I want to know at which pressure the mean nearest-neighbour distance of Ta3Nb5N8 (Pm) reaches 2.1717 Å, within 0.0020 Å. I answer this with PET-OMAD-S calculations in UPET 0.3.1. The available runs cover 0, 4, 8 and 16 GPa and nothing in between.

The first run, at 0 GPa, gives 2.1860 Å.

With the value too high, I used what is known from physics: pressure usually brings the atoms closer together. That pointed me to 8 GPa, and the run gave 2.1684 Å.

The target lies between the results at 0 GPa and 8 GPa, so I run 4 GPa, between them. It gives 2.1770 Å.

Neither 4 GPa nor 8 GPa gives a result within the tolerance, although these neighbouring settings bracket the target of 2.1717 Å. 8 GPa is the closer of the two, with 2.1684 Å. If the value changes linearly between them, the target lies at about 6.5 GPa.

The table below gives every run, in the order in which I ran them.

| pressure (GPa) | mean nearest-neighbour distance (Å) |
|---|---|
| 0 | 2.1860 |
| 8 | 2.1684 |
| 4 | 2.1770 |